### How the pressure can be chosen to give GaBAsN (P-6m2) a set band gap

We now ask at which pressure the band gap of GaBAsN (P-6m2) reaches 0.299 eV, to within 0.020 eV, and we answer this with calculations using HSE06+D3(BJ) in VASP 6.6.1. All crystal structures had first been relaxed with r2SCAN+D3(BJ), and the calculations were then carried out on those structures. In answering this, we are restricted to the settings at which a run can be made, namely 0, 0.5, 1 and 2 GPa.

The search opens with a run at 0 GPa, which gives 0.485 eV.

A value that is too high at an end of the range tells us which way to go, since settings exist on one side only. The next step is 1 GPa, and this run gives 0.247 eV.

The target now lies between the results at 0 GPa and 1 GPa, so we try 0.5 GPa, which lies between them. It gives 0.362 eV.

The target of 0.299 eV falls between the results for 0.5 GPa and 1 GPa, two adjacent settings, and neither is close enough to count. We therefore report the closer one, 1 GPa, with 0.247 eV, and note that a linear estimate puts the target at about 0.77 GPa.

To summarise the procedure, the table lists every run described so far, in the sequence in which it was performed.

```
pressure (GPa)  band gap (eV)
0                       0.485
1                       0.247
0.5                     0.362
```